The question is which of 10 crystals with the cubic perovskite structure reaches a Debye temperature of 584.80 K, with a tolerance of 10.00 K. PET-MAD-S 1.6 calculations in UPET test one candidate at a time.

The table lists the mean nearest-neighbour distance for each candidate, taken from earlier calculations.

```
candidate  mean nearest-neighbour distance (Å)
BaZrO3                                  2.2752
NaMgF3                                  2.1036
CsPbF3                                  2.6153
LiSrH3                                  2.0581
BaTiO3                                  2.1622
SrMoO3                                  2.1497
CaMoO3                                  2.1262
ZnTlF3                                  2.2290
BaMoO3                                  2.1874
BaLiH3                                  2.1594
```

Earlier results for crystals with the cubic perovskite structure link mean nearest-neighbour distance and Debye temperature: where the mean nearest-neighbour distance is larger, the Debye temperature is mostly lower. This rule guides the search.

1. The first candidate is BaZrO3, and its Debye temperature comes out as 537.11 K.
2. The result is too low. Next is BaMoO3, whose mean nearest-neighbour distance is smaller at 2.1874 Å, and it gives 499.28 K.
3. BaMoO3 goes the wrong way, which shows that mean nearest-neighbour distance is not all that matters. The search continues from here. Since the value is too low, NaMgF3 follows, with its smaller mean nearest-neighbour distance of 2.1036 Å. The result is 589.87 K.

It is therefore the crystal that was sought, and no further candidates need checking.